# Finding the biaxial strain in the (10-10) plane that gives ZnS (wurtzite) its target minimum direct gap

We want the biaxial strain in the (10-10) plane at which the minimum direct gap of ZnS (wurtzite) comes to 3.50 eV, give or take 0.01 eV, and we are finding it with HSE06@PBE in GPAW. The crystal structures were relaxed beforehand with PBEsol. Runs are only possible at -0.75, 0, +0.75 and +1.5 %.

The first run, at +0.75 %, gives 3.36 eV. Too low so far. To see which way the value moves, we ran a second point at +1.5 % and got 3.26 eV. A straight line through the last two runs reaches the target at about -0.30 %. The nearest setting we can use is 0 %, which gives 3.47 eV. We are heading the right way and need to go further, so the next run is at -0.75 %. It comes out at 3.50 eV. We are now within the tolerance of the target, so no further runs are needed. In total the search took four runs.